Which of 9 films with (001) faces has an ionisation energy of 8.31 eV, within 0.20 eV? The candidates were calculated one at a time with LDA in GPAW 26.7.0 to answer this. Before these calculations, all structures were relaxed with PBEsol.

The table below lists the band gap of each candidate, as known from earlier calculations.

```
candidate     crystal structure                    film  band gap (eV)
RbHgSe(001)                   –  7 Å, Rb at the surface           0.92
RbCl(001)             rock salt                   9.8 Å           4.61
NaLaO2(001)            I4_1/amd                  14.2 Å           2.14
Zr3S2O4(001)                  –   8 Å, S at the surface           1.37
Ta2O5(001)                 C2/c                  13.4 Å           2.64
ScTaO4(001)                P2/c                  10.2 Å           3.23
LiGaO2(001)            P4_12_12                   4.8 Å           2.54
AgCl(001)             rock salt                  16.3 Å           0.71
SiO2(001)              P4_32_12                   7.0 Å           3.56
```

Earlier results for films with (001) faces show that those with a larger band gap mostly have a higher ionisation energy, and this guided the choice of candidates. For RbHgSe(001), the first candidate, the calculated ionisation energy is 3.12 eV. Since the result lies below the target, the next candidate has a larger band gap. It is SiO2(001), at 3.56 eV, and it gives 8.33 eV. That matches 8.31 eV within the tolerance, so this crystal is the one being looked for.